## Search for a given density among crystals that contain tantalum

The search looked for a density of 18.41 g/cm³, within 0.30 g/cm³, among 11 crystals that contain tantalum. Each candidate was calculated in turn in SIESTA 5.4.2 at the PW91 level. Below, the already known mean atomic mass is listed for every candidate.

\begin{tabular}{lrr}
\hline
candidate & structure & mean atomic mass (u) \\
\hline
TiTa2NbN4 & P2/m & 69.84 \\
TiTaSi2 & Pmmm & 71.25 \\
TiTa2WO8 & Pm & 60.13 \\
Zr5TaC4 & P3m1 & 68.51 \\
Sr3LiTaO6 & R-3c & 49.70 \\
TaN & P-62m & 97.48 \\
Ta2O5 & I4/mmm & 63.13 \\
TaNbP2 & Imm2 & 83.95 \\
TaNb3 & Pm-3n & 114.92 \\
TiTaCN & R3m & 63.71 \\
TaAu3 & Fm-3m & 192.96 \\
\hline
\end{tabular}

Earlier results for crystals that contain tantalum showed that those with a higher mean atomic mass mostly had a higher density, and this guided the choice of candidates.

The first candidate was Ta2O5, whose density came out as 5.47 g/cm³.

The value lay below the target, so TaAu3, with a higher mean atomic mass (192.96 u), followed. It gave 18.23 g/cm³.

The search ended with TaAu3, whose result of 18.23 g/cm³ met the target of 18.41 g/cm³. In total, two runs were made.